At which thickness of a film with (10-10) faces does the work function of ScCuSi (P-62m) equal 3.194 eV, within 0.001 eV? Calculations with PBEsol in the unnamed plane-wave code settle it. Settings are fixed in advance. They are 5.5, 11, 16.4 and 21.9 Å, and runs are possible at these only.

At 16.4 Å, the first calculation gives 3.197 eV. Too high so far. To find the direction, the next run is at 11 Å. The result is 3.223 eV. The last step went the wrong way. The next run is at 21.9 Å, on the other side. It gives 3.194 eV. This lies within the tolerance. The search took three runs.